## Locating the strain along the line at right angles to a shortest lattice vector under uniaxial stress that yields a desired minimum direct gap for WMoSe4 (single layer)

At which strain along the line at right angles to a shortest lattice vector under uniaxial stress does the minimum direct gap of WMoSe4 (single layer) reach 1.435 eV, within 0.006 eV? We answer this with PBEsol calculations in Quantum ESPRESSO. Runs can be carried out only at 0, +1.2, +2.4 and +3.6 %, with no intermediate settings.

At 0 %, the initial calculation yields 1.558 eV. The first run used a setting at one end of the available range and gave a value above the target, so only settings on one side remain. The next run, at +2.4 %, gives 1.492 eV. Linear estimation from the two latest runs gives about +4.5 %. The nearest available setting is +3.6 %, which returns 1.436 eV. The search is complete after three runs, since this value matches the target within the tolerance.